Problem: for AlPt (P2_13), which pressure brings the volume per atom to 14.025 Å³ within 0.040 Å³? Each trial is a SevenNet-l3i5 calculation in SevenNet 0.13.0. The available settings are limited to 0, 3, 6, 9 and 12 GPa.

A first run at 0 GPa yields 14.868 Å³. Because pressure lowers the volume per atom, a result that is too high calls for 3 GPa next. It gives 14.636 Å³.

By a straight line through the last two runs, the target lies at about 10.9 GPa. Running 12 GPa, the closest available, yields 14.045 Å³. This lies within the tolerance, so the search ends after three runs.